## A crystal with the target work function among films that contain tellurium

I looked for a crystal among 10 films that contain tellurium with a work function of 3.0 eV, within 0.1 eV, calculating the work function for one candidate at a time with r2SCAN in the unnamed plane-wave code.

Each candidate's mean nearest-neighbour distance was already available from earlier calculations. I list them here.

| candidate | crystal structure | film | mean nearest-neighbour distance (Å) |
|---|---|---|---|
| GeSnSb2Te5(010) | Cm | 9.3 Å | 2.850 |
| Cu2TeSe(110) | – | 8 Å, Te at the surface | 2.390 |
| PbTe(11-20) | – | 11 Å, Pb at the surface | 3.150 |
| GeSb2Te4(10-11) | R-3m | 11.3 Å | 2.855 |
| Ti3TeS2(10-10) | – | 8 Å, Te at the surface | 2.462 |
| LaScTe(100) | P4/nmm | 8.9 Å | 3.132 |
| La4InTe3(100) | I4/mmm | 9.6 Å | 3.185 |
| Cu3SbTe4(100) | I-42m | 9.0 Å | 2.559 |
| In2TeSe(110) | P4/mmm | 15.3 Å | 2.935 |
| RhTe2(11-20) | CdI2 type | 9.8 Å | 2.575 |

I picked the next candidate using a trend seen in earlier results for films that contain tellurium, where those with a larger mean nearest-neighbour distance mostly have a smaller work function.

Starting with PbTe(11-20), I obtain 4.4 eV. Since the result exceeds the target, the next candidate has a larger mean nearest-neighbour distance. I took La4InTe3(100) (3.185 Å) and obtained 3.0 eV. That is within the tolerance of the target, and I stopped the search at this crystal.